Sought here is the strain along [010] under uniaxial stress that gives TaW (Cmmm) a mean nearest-neighbour distance of 2.784 Å within 0.001 Å. The values come from PBE in VASP 6.6.1. At settings other than 0, +1, +2 and +3 %, no runs can be done.

Starting at 0 % yields 2.793 Å.

Too high: that was the outcome of the first run, made at the end of the available range. With the search now confined to one side, +1 % is tried next and gives 2.784 Å.

The target of 2.784 Å is met within the tolerance, and the search is complete after two runs.